At which share of S replaced by Te does the density of states near the Fermi level of HfSnS4 (P2/m) come to 0.247 states/eV per atom, within 0.020 states/eV per atom? I used PBE+D3(BJ) calculations in VASP 6.6.1 to find out. Only the settings 25, 50, 75 and 100 % are open to calculation here.

The first run, at 75 %, gives 0.328 states/eV per atom. That is too high, and one run does not show which way to go, so I made a second run at 50 %. It gives 0.309 states/eV per atom. That was the right direction, but not far enough. The next run, at 25 %, gives 0.206 states/eV per atom. I stopped without a setting that matches. The target, 0.247 states/eV per atom, falls between the results at 25 % and 50 %, which are adjacent, and neither is close enough. The nearest result belongs to 25 % and is 0.206 states/eV per atom. Joining the two results by a straight line, I estimate that 0.247 states/eV per atom would be reached at about 35 %.